### Which of the crystals that contain aluminium has the wanted minimum direct gap

We now ask which of 11 crystals that contain aluminium has a minimum direct gap of 1.16 eV, within 0.20 eV. The minimum direct gap is calculated with SCAN in VASP 6.6.1, one candidate at a time. We take the crystal structures as relaxed earlier with PBEsol. For every candidate the mean atomic mass is known in advance, as listed below.

| candidate | structure | mean atomic mass (u) |
|---|---|---|
| Al2GaInO6 | P-6m2 | 33.5 |
| Al6PN5 | Cm | 21.9 |
| Y2AlInN4 | P3m1 | 47.0 |
| ScAlO3 | Cm | 24.0 |
| LaScAl2O6 | I-42m | 33.4 |
| YAlN2 | R-3m | 36.0 |
| La2ScAlO6 | Fm-3m | 44.6 |
| Al2Ga3Sb4As | Cm | 82.5 |
| Al2GaIn2Sb5 | Cm | 96.2 |
| NaAlSi2O6 | C2/c | 20.2 |
| Al4SbAs3 | Cm | 56.8 |

For crystals that contain aluminium, earlier results suggest a simple trend: the mean atomic mass and the minimum direct gap tend to move in opposite directions, so a higher mean atomic mass mostly means a smaller minimum direct gap. We let this trend guide the search.

1. We begin with La2ScAlO6, which gives 3.71 eV.
2. We are above the target, and a crystal with a higher mean atomic mass comes next: Al2Ga3Sb4As, at 82.5 u. Its result is 0.74 eV.
3. We are below the target, and a crystal with a lower mean atomic mass comes next: Al4SbAs3, at 56.8 u. Its result is 1.29 eV.

That matches the target of 1.16 eV, so this is the crystal we wanted, and the search is complete after three runs.